**Which of the crystals of space group Pm-3m has the required Debye temperature**

This search goes through 14 crystals of space group Pm-3m one at a time, calculating the Debye temperature with MACE-MPA-0 in MACE, until one reaches 598.54 K within 20.00 K.

Earlier calculations give the volume per atom of each candidate:

| candidate | volume per atom (Å³) |
|---|---|
| Sc3AlN | 17.13 |
| Sc3BBi | 20.49 |
| CaNi3C | 12.36 |
| YSc3N | 19.83 |
| Mn3GaC | 11.55 |
| Y4BiSb3 | 30.54 |
| Ca3MnO4 | 13.50 |
| Te | 32.62 |
| CeB6 | 9.98 |
| Ba4TeSe3 | 38.96 |
| Eu3CoO4 | 14.95 |
| Ti3AuC | 14.34 |
| Mn3AlC | 11.29 |
| Hf4O | 17.96 |

Earlier results for crystals of space group Pm-3m suggest that the Debye temperature is mostly lower where the volume per atom is larger, and the search uses this as a guide.

Starting with YSc3N, we obtain 370.04 K. That is too low, so next is a crystal with a smaller volume per atom: CeB6, at 9.98 Å³. It gives 639.92 K. Linearly, the target should lie at a volume per atom of about 11.49 Å³. The nearest remaining crystal is Mn3GaC (11.55 Å³), which gives 525.05 K. Below the target, hence a smaller volume per atom: Mn3AlC, with 11.29 Å³, gives 595.77 K. This crystal matches the target of 598.54 K, and the search stops.